We search for the pressure at which the minimum direct gap of KNbO3 (R3m) equals 4.27 eV within 0.03 eV, using G0W0@PBE in VASP. All calculations start from structures that had been relaxed with PBEsol. Runs can only be done at 0, 2, 4 and 6 GPa. Nothing in between is available.

At 4 GPa, the first calculation yields 4.06 eV. Too low so far, and one run alone gives no direction. At 0 GPa, the second run yields 4.34 eV. The target lies between the results at 0 GPa and 4 GPa, so the next run is at 2 GPa, between them. It gives 4.18 eV. The search ends without a setting inside the tolerance. 4.27 eV falls between the results for 0 GPa and 2 GPa. Closest: 0 GPa, with 4.34 eV. Interpolating linearly between the two gives roughly 0.9 GPa.